For CrB4 (Immm), the biaxial strain in the (010) plane is varied until the density equals 4.12 g/cm³ within 0.01 g/cm³. Each run uses PET-OMAD-S in UPET 0.3.1. Runs are possible only at the following settings: 0, +1, +2 and +3 %.

A first calculation at 0 % gives 4.34 g/cm³. So far the result is too high. It is known that stretching a crystal usually lowers its density. The next setting is therefore +1 %, and it yields 4.27 g/cm³. Fitting a straight line to the last two results puts the target near +3.1 %. The run is made at +3 %, the nearest available setting, and gives 4.12 g/cm³. The result matches 4.12 g/cm³ within the tolerance. The search ends here.

Below, the complete sequence of runs is given as a table, from first to last.

| strain (%) | density (g/cm³) |
|---|---|
| 0 | 4.34 |
| 1 | 4.27 |
| 3 | 4.12 |